Screening crystals of space group P4mm for a target formation energy

We have 11 crystals of space group P4mm and want the one whose formation energy is -2.408 eV/atom, give or take 0.100 eV/atom. Each candidate is calculated separately with r2SCAN in VASP. From earlier calculations we already know the mean nearest-neighbour distance of each candidate:

```
candidate      mean nearest-neighbour distance (Å)
Ni3Ag3Sn2                                   2.6574
Hf3TiCN3                                    2.1812
BaCaTi2O6                                   2.0732
TaAlRhRu                                    2.6180
InAg9AuSn                                   2.9207
AlGaNi2Cu2Ru2                               2.4868
CoNi4Pd2Pt                                  2.4903
VInAg2O5                                    2.0495
AgSn                                        2.9689
TiIrRuW                                     2.5763
Ta2NbRu4W                                   2.6980
```

A rule of thumb from earlier work on crystals of space group P4mm: where the mean nearest-neighbour distance is larger, the formation energy is mostly higher. This guides the choice here.

I started with BaCaTi2O6, which gives -3.437 eV/atom. That is too low, so the next candidate should have a larger mean nearest-neighbour distance: AlGaNi2Cu2Ru2, with 2.4868 Å. It gives -0.141 eV/atom. The linear estimate through the last two runs is a mean nearest-neighbour distance near 2.2023 Å. The best match left is Hf3TiCN3, with 2.1812 Å, giving -1.797 eV/atom. So the search ends without a hit. Going by the results so far and the rule that guided the search, the crystal we want should have a mean nearest-neighbour distance between 2.0732 Å and 2.1812 Å, but none of the candidates left untried falls in that window. The closest we got was Hf3TiCN3's, at -1.797 eV/atom, after three runs.